Finding the biaxial strain in the (0001) plane that gives ScGaN2 (R-3m) a target elastic constant C13

The aim is to find the biaxial strain in the (0001) plane at which ScGaN2 (R-3m) has an elastic constant C13 of 89.93 GPa (tolerance 1.00 GPa). Calculations were run with PBEsol in Quantum ESPRESSO. The available settings are limited to -1, 0, +1 and +2 %.

At 0 %, the starting point, the result is 103.20 GPa. Being too high, the first result leaves the direction open. A second run at −1 % returns 111.21 GPa.

A straight line through the last two runs reaches the target at about +1.7 %. The nearest available setting is +2 %, which gives 89.60 GPa. This meets the target within the tolerance, and the search finished after three runs.

The following table sets out each of these runs in turn, from first to last.

```json
[
  {"strain (%)": 0, "C13 (GPa)": 103.20},
  {"strain (%)": -1, "C13 (GPa)": 111.21},
  {"strain (%)": 2, "C13 (GPa)": 89.60}
]
```